### Searching among crystals that contain caesium for a chosen Debye temperature

We look for a crystal with a Debye temperature of 152.5 K, within 4.0 K, among 13 crystals that contain caesium. Each candidate is calculated separately with PET-MAD-S 1.6, using UPET.

Earlier calculations provide the volume per atom for every candidate. These values are collected in the following table.

```
candidate     structure  volume per atom (Å³)
CsRbSI3Br3          R3m                  37.5
Cs2AgAsCl6       P4/mmm                  28.7
CsKSe3           Cmc2_1                  34.9
Cs2GeSnCl6       P4/mmm                  32.1
CsTlI2            P-3m1                  50.3
CsTiTlCl6          P3m1                  28.8
CsPbI3             Pnma                  46.1
CsRbSCl6         P4/nmm                  28.8
Cs3Bi2AsF18         P-3                  18.4
CsPbICl2           Pmmm                  41.2
CsRb3Au4          Im-3m                  35.0
Cs2LaYZn2Te6       C2/m                  38.0
CsKICl              R3m                  43.0
```

In earlier results for crystals that contain caesium, candidates with a larger volume per atom have mostly had a lower Debye temperature. This is used here to narrow the choice.

We begin with CsRbSCl6, for which the calculation gives 185.7 K. The result lies above the target, so the next choice is CsRbSI3Br3, with a larger volume per atom of 37.5 Å³. This gives 114.8 K. A straight line through the last two results puts the target at a volume per atom of about 32.9 Å³. Of the candidates left, Cs2GeSnCl6 (32.1 Å³) comes nearest, and it gave 200.1 K. Joining the last two results with a straight line points to a volume per atom of about 35.1 Å³. Among those still untried, CsRb3Au4 (35.0 Å³) is nearest, and its result is 109.3 K. A straight line through the last two results puts the target at a volume per atom of about 33.6 Å³. Of the crystals left, CsKSe3 comes nearest (34.9 Å³), and it gives 154.0 K. This is the crystal the search was looking for, so no further candidates need to be checked.